### Finding a crystal with a wanted band gap among crystals of space group F-43m that contain oxygen

Sought: a crystal among 8 crystals of space group F-43m that contain oxygen with a band gap of 3.857 eV, to within 0.040 eV. Calculations use HSE06 in Quantum ESPRESSO 7.5, one candidate after another. The structures used here had earlier been relaxed with r2SCAN.

Each candidate comes with a known mean atomic mass:

| candidate | mean atomic mass (u) |
|---|---|
| NaYCo4O8 | 34 |
| NaLaCo4O8 | 38 |
| KBaTiNbO6 | 41 |
| BaLiTiNbO6 | 38 |
| BaSrZnWO6 | 57 |
| BaNaTiNbO6 | 40 |
| BaSrZrTiO6 | 46 |
| BaSrTaAlO6 | 53 |

Earlier results for crystals of space group F-43m that contain oxygen link mean atomic mass and band gap: where the mean atomic mass is higher, the band gap is mostly larger. This rule guides the search. The first calculation, for BaLiTiNbO6, gives 3.050 eV. Since the value is too low, BaSrZrTiO6 follows, with its higher mean atomic mass of 46 u. The result is 3.881 eV. It is therefore the crystal that was sought, and no further candidates need checking.